The task is to find the share of Te replaced by Se that brings the lattice parameter a of Cd5HgTe3S3 (Pm) to 7.5234 Å, within 0.0100 Å. Each run is a calculation with PBE in Quantum ESPRESSO 7.5. The choice of setting is limited. A run can be made at 0, 33.3, 66.7 and 100 % only.

A first calculation at 0 % yields 7.6854 Å. The value from the first run is too high. That run used the outermost setting, so nothing lies further in that direction. We therefore turn to 33.3 %, and obtain 7.6067 Å. Drawing a straight line through the last two points, we expect the target near 69 %. The run at 66.7 %, the nearest setting, gives 7.5218 Å. This lies within the tolerance of the target, so the search ends.

For reference, the runs are listed below in the order in which they were made.

```
share replaced (%)   a (Å)
0                   7.6854
33.3                7.6067
66.7                7.5218
```